Finding a crystal with a target density among crystals that contain hydrogen

We screen 11 crystals that contain hydrogen for a density of 5.2 g/cm³, allowing 0.1 g/cm³, with sequential rSCAN calculations in VASP 6.6.1. The following table gives the known mean atomic mass of each candidate.

```
candidate         mean atomic mass (u)
LaH2 (fluorite)                     47
LiHF2 (R-3m)                        11
ScHO2 (Pnma)                        19
KH (rock salt)                      20
GaHO2 (Pnma)                        26
BaSrH3NO6 (P-6)                     28
AlHO2 (Pnma)                        15
Ba2H3NO6 (P-62m)                    32
AgHF2 (R-3m)                        37
YbH2 (Pnma)                         58
YHO2 (Pnma)                         30
```

Among crystals that contain hydrogen, earlier results indicate that the mean atomic mass and the density mostly rise together, with a higher mean atomic mass pointing to a higher density. This guides the search. Our first calculation, for ScHO2, gives 3.3 g/cm³. This is too low, so we turn to a crystal with a higher mean atomic mass: Ba2H3NO6, with a mean atomic mass of 32 u, gives 4.0 g/cm³. A straight line through the last two results puts the target at a mean atomic mass of about 54 u. Of the remaining candidates, YbH2 comes closest (58 u) and gives 8.9 g/cm³. From a straight line through the two most recent results, the target corresponds to a mean atomic mass of about 38 u. The closest remaining crystal is AgHF2 (37 u), with a result of 4.4 g/cm³. A higher mean atomic mass should raise the result, so we calculate LaH2, with 47 u, and find 5.2 g/cm³. This crystal fulfils the criterion, which concludes the search.